**Finding the share of N replaced by C that gives TiN (rock salt) a chosen volume per atom**

My aim was to find the share of N replaced by C for which the volume per atom of TiN (rock salt) comes to 9.803 Å³ with an accuracy of 0.040 Å³. I did this with PET-OMAD-S in UPET. The settings available to me were 0, 33.3, 66.7 and 100 %, and no others.

The first calculation was at 0 %, and the result was 9.280 Å³. The starting setting was already at the limit of the range, and the value was too low, so only one direction was left to search. The run with 66.7 % gave 9.666 Å³.

The straight line through the two most recent points meets the target at about 90 %, so I chose 100 % as the nearest possible setting. This gave 9.891 Å³. I found no setting that works. The neighbouring settings 66.7 % and 100 % give results on either side of 9.803 Å³, yet both are outside the tolerance. Of the two, 100 % comes closest with 9.891 Å³, and a linear estimate puts the target at about 87 %.

The runs I made, listed in the same order as I did them, are shown in this table.

```
share replaced (%)  volume per atom (Å³)
0                                  9.280
66.7                               9.666
100                                9.891
```